Here the biaxial strain in the (0001) plane is varied until the calculated volume per atom of GaAlAs2 (R3m) lies within 0.060 Å³ of 24.093 Å³. All runs use SCAN in GPAW 26.7.0. No runs can be made between the listed settings, which are 0, +1.2, +2.4 and +3.6 %.

Starting at 0 %, the workflow obtains 22.831 Å³. It is known that stretching a crystal usually gives it more volume. With the value so far too low, the workflow continues on the side this indicates and calculates +1.2 %, which yields 23.251 Å³.

The linear estimate from the last two runs is about +3.6 %. Taking the nearest available setting, +3.6 %, the calculation gives 24.109 Å³. The value is close enough to the target, and the workflow ends the search at this point.